**Finding the strain along [001] under uniaxial stress at which NbH2 (fluorite) reaches a target basal-plane Drude plasma energy**

Here is how I found the strain along [001] under uniaxial stress at which NbH2 (fluorite) has a basal-plane Drude plasma energy of 6.126 eV, to within 0.020 eV. All runs were done with RPBE in VASP. The crystal structures themselves had been relaxed beforehand with PBEsol. I should add that I can only run the calculations at -2.4, -1.2, +1.2 and +2.4 % and at nothing in between.

At +2.4 %, the first calculation came out at 5.815 eV. Because the run at the end of the range already gave too low a value, the remaining candidates all lay on one side of it. Of those, +1.2 % was next, and it gave 5.911 eV.

On a straight line through the previous two points the target falls at about -1.5 %. Taking the nearest setting, -1.2 %, gave 6.114 eV. Since this lies within the tolerance, the search was complete after three runs.